Among 9 crystals that contain bismuth, which one has a mean nearest-neighbour distance of 3.016 Å? The tolerance is 0.020 Å. Candidates are calculated one after another with PET-MAD-S 1.6 in UPET 0.3.1.

Below, the candidates are listed with their known mean atomic mass.

| candidate | structure | mean atomic mass (u) |
|---|---|---|
| InBBiAs | R3m | 102.4 |
| Cd2BiAsS6 | P-31m | 70.1 |
| Sr2ZnBi2 | Ibam | 131.7 |
| In2CuBiSe2 | I-4m2 | 110.0 |
| AlAg6Bi | Pmm2 | 110.4 |
| Bi2SO2 | I4/mmm | 96.4 |
| NaBiSe2 | R-3m | 97.5 |
| Cs2CuBiI6 | P4/mmm | 130.0 |
| Ca2Y2Bi2C | P-6m2 | 98.3 |

Within crystals that contain bismuth, the mean atomic masses and mean nearest-neighbour distances from earlier results mostly rise together. A higher mean atomic mass thus points to a larger mean nearest-neighbour distance. This guides which candidate is tried next.

We start with Cd2BiAsS6. The calculation gives 2.508 Å.

The value is below the target. The next candidate needs a higher mean atomic mass. InBBiAs has 102.4 u and gives 2.293 Å.

The result for InBBiAs moved away from the target, against the rule of thumb. So mean atomic mass is not all that counts. As the value was too low, I moved to Sr2ZnBi2, whose mean atomic mass of 131.7 u is higher. It gave 3.003 Å.

This matches the target of 3.016 Å within the tolerance. It is the crystal that was sought.